# Selecting from films that contain fluorine by ionisation energy

Among 12 films that contain fluorine, one with an ionisation energy of 9.1 eV, within 0.2 eV, is sought. Candidates are calculated one at a time with PBE in VASP. Before these calculations, the structures were relaxed with PBEsol.

Earlier calculations give the band gap of each candidate, as listed in the table below.

```
candidate	crystal structure	film	band gap (eV)
SnF2(001)	P4_12_12	10.3 Å	2.910
ZnF2(110)	rutile	6.7 Å	3.370
CaCdF4(11-20)	R-3m	7.6 Å	4.062
SrPbF4(110)	–	8 Å, Pb at the surface	4.409
CaHF(110)	half-Heusler	9.5 Å	3.815
K2AgF3(110)	–	11 Å, Ag at the surface	2.014
CaF2(010)	Pnma	3.6 Å	7.594
AgHF2(11-20)	R-3m	9.3 Å	1.789
TiInF4(110)	P-43m	7.2 Å	0.173
Mg3H2Cl2F2(100)	–	7 Å, F at the surface	4.711
SrF2(311)	fluorite	10.4 Å	5.368
LaOF(11-20)	R-3m	6.0 Å	3.357
```

Earlier results for films that contain fluorine show that those with a larger band gap mostly have a higher ionisation energy. The choice of candidate follows this rule.

The search starts with SnF2(001), which gives 5.4 eV. Since the result is too low, CaF2(010) is taken next, with its larger band gap of 7.594 eV. It gives 9.2 eV. The result meets the target of 9.1 eV within the tolerance, so this is the crystal sought.